### Screening films that contain phosphorus for a target electron affinity

In this example we search 12 films that contain phosphorus for one with an electron affinity of 4.388 eV, within 0.040 eV. Each candidate's electron affinity is calculated in turn with PBEsol in SIESTA. The crystal structures used here had already been relaxed with PBE, which is a different method. Earlier calculations give the band gap for every candidate, as shown here.

| candidate | crystal structure | film | band gap (eV) |
|---|---|---|---|
| Ga4As3P(11-20) | R3m | 4.0 Å | 1.7 |
| GaInP2(11-20) | P3m1 | 8.1 Å | 1.7 |
| Al3InSb2P2(010) | Cm | 4.2 Å | 1.7 |
| LiP5(100) | Pna2_1 | 10.5 Å | 0.6 |
| AlGa5P6(010) | Cm | 11.7 Å | 1.1 |
| Ga3SbAsP(11-20) | P3m1 | 8.2 Å | 1.0 |
| Al5SbAsP3(100) | – | 8 Å, Sb at the surface | 1.2 |
| GaInAsP(11-20) | R3m | 6.2 Å | 0.5 |
| GaAlP2(11-20) | P3m1 | 5.8 Å | 1.1 |
| MgGeP2(110) | I-42d | 6.2 Å | 0.5 |
| Al3B2As3P2(11-20) | R3m | 7.5 Å | 0.8 |
| Ga2PN(11-20) | P3m1 | 5.3 Å | 1.0 |

For films that contain phosphorus, earlier results suggest that the electron affinity is mostly smaller where the band gap is larger. This is our guide in choosing the next candidate.

The search starts with AlGa5P6(010), for which we obtain 4.184 eV. We are below the target, so we go to Al3B2As3P2(11-20), whose band gap is smaller at 0.8 eV. This gives 4.398 eV. The result is near enough to 4.388 eV, and this crystal is the one we wanted.